The aim was to find the strain along [0001] under uniaxial stress for which the Fermi velocity of AlAg (WC type) equals 9.606 ×10⁵ m/s to within 0.020 ×10⁵ m/s. To this end, PBEsol calculations were run with SIESTA 5.4.2. No runs can be carried out except at 0, +0.8, +1.6 and +2.4 %.

At 0 %, a value of 9.930 ×10⁵ m/s was obtained in the first run. A value above the target was obtained in the first run, which used a setting at one end of the range. The search is therefore continued on the one remaining side, with +0.8 %. The result is 9.891 ×10⁵ m/s.

The previous change proved too small. Proceeding in the same direction, a run at +2.4 % was carried out and yielded 9.619 ×10⁵ m/s. This lies within the tolerance, and the search is ended.